This section concerns the biaxial strain in the (001) plane needed for the density of TiO2 (P4_2/mnm) to reach 4.273 g/cm³, within a tolerance of 0.004 g/cm³. I ran PBEsol calculations in Quantum ESPRESSO 7.5 at successive settings. Calculations can be carried out only at the following settings: -0.5, 0, +0.5 and +1 %.

I started the search at −0.5 %, which gave 4.303 g/cm³.

Given that stretching a crystal usually lowers its density, and that the value so far was too high, the appropriate next setting was 0 %. At this setting I found 4.274 g/cm³.

This lies within the tolerance around the target of 4.273 g/cm³, so I ended the search after two runs.